# Among crystals that contain sulfur, a crystal with a given effective electron mass

To find which of 13 crystals that contain sulfur reaches an effective electron mass of 0.229 mₑ within 0.020 mₑ, calculations with PW91 in VASP are made candidate by candidate. Earlier calculations provide the band gap for every candidate, as collected in the following table.

```json
[
  {"candidate": "Cs2Sc2SO3 (R-3m)", "band gap (eV)": 2.992},
  {"candidate": "SiTeS (I2_12_12_1)", "band gap (eV)": 1.134},
  {"candidate": "Cs2Ga2SO3 (R-3m)", "band gap (eV)": 1.897},
  {"candidate": "K2ZnS2O6 (R-3m)", "band gap (eV)": 3.762},
  {"candidate": "AlGa2InS6 (R3)", "band gap (eV)": 0.702},
  {"candidate": "Li2TaNbS6 (R3)", "band gap (eV)": 0.848},
  {"candidate": "LiBS2 (R3m)", "band gap (eV)": 1.070},
  {"candidate": "SrAl2B2S7 (R32)", "band gap (eV)": 2.424},
  {"candidate": "Zn2CdHgS4 (P3m1)", "band gap (eV)": 0.609},
  {"candidate": "AlGaS3 (R3c)", "band gap (eV)": 1.413},
  {"candidate": "Zn6Te2Se3S (P3m1)", "band gap (eV)": 0.331},
  {"candidate": "Zn3TeSeS (P3m1)", "band gap (eV)": 0.332},
  {"candidate": "Mg2Zn4Se5S (P3m1)", "band gap (eV)": 1.470}
]
```

For crystals that contain sulfur, earlier results indicate that the effective electron mass is mostly larger where the band gap is larger. The search uses this as a guide. First comes AlGaS3, with an effective electron mass of 0.158 mₑ. With the result below the target, Cs2Ga2SO3 is chosen for its larger band gap of 1.897 eV. It gives 0.225 mₑ. Since this is within the tolerance of the target value, this crystal is the one that was looked for, found after two runs.